Target minimum direct gap among crystals that contain lead

Calculations with HSE06@PBE in GPAW 26.7.0 are made one candidate at a time to find which of 12 crystals that contain lead has a minimum direct gap of 1.842 eV, within 0.080 eV. All structures were relaxed with r2SCAN before these calculations. For every candidate, the mean atomic mass is known in advance, as listed here.

\begin{tabular}{lr}
\hline
candidate & mean atomic mass (u) \\
\hline
HgPbSe2 (I4/mcm) & 141 \\
ZrHfPb2O6 (P4/mmm) & 78 \\
ZnSiPbSe4 (I-4) & 88 \\
Mg2PbTe2Se (Imm2) & 98 \\
SrPbO3 (P6\_3mc) & 69 \\
Nb2Pb4O9 (P-3m1) & 77 \\
Ca2PbO4 (Pbam) & 50 \\
Si2GePbO8 (C2) & 39 \\
CdPbSe2 (P6\_3mc) & 119 \\
CaMoPb2O6 (Fm-3m) & 65 \\
Au2PbO4 (I4\_1/a) & 95 \\
CaSn2PbO6 (P4/mmm) & 58 \\
\hline
\end{tabular}

The choice of candidates follows a trend seen in earlier results for crystals that contain lead, where a higher mean atomic mass mostly goes with a smaller minimum direct gap.

The calculation for CaSn2PbO6, chosen first, gives a minimum direct gap of 4.395 eV. With the result too high, the search turns to a higher mean atomic mass. HgPbSe2, with 141 u, gives 0.384 eV. A linear estimate based on the last two results points to a mean atomic mass of about 111 u, and CdPbSe2, the nearest remaining candidate at 119 u, yields 1.858 eV. The result agrees with the target of 1.842 eV within the tolerance. The search ends with this crystal.